The goal is a volume per atom of 13.16 Å³ for Ti4Al2CN (P-3m1), with a tolerance of 0.01 Å³, and the setting we vary is the strain along [1-100] under uniaxial stress. Each run is a PET-OMAD-S calculation in UPET 0.3.1. The set of possible runs is limited to -1.5, -1, -0.5 and 0 %.

The first run, at 0 %, gives 13.24 Å³.

The value so far is too high. We know that stretching a crystal usually gives it more volume, so the next setting should lie on the side that corrects this. That points to -1 %, which gives 13.16 Å³.

Since this is within the tolerance of the target value, there is no need for another run.